Find the biaxial strain in the (0001) plane at which Li2ZnCdP2 (R3m) has a mean nearest-neighbour distance of 2.4905 Å, within 0.0007 Å. The runs use PBEsol in VASP. We may compute the crystal at -2, -1, 0, +1 and +2 % and at no other setting.

We begin at 0 % and obtain 2.4874 Å.

Because stretching a crystal usually moves its atoms apart, a result that is too low calls for +1 % next. It gives 2.4909 Å.

Close enough to 2.4905 Å, within the tolerance. Done.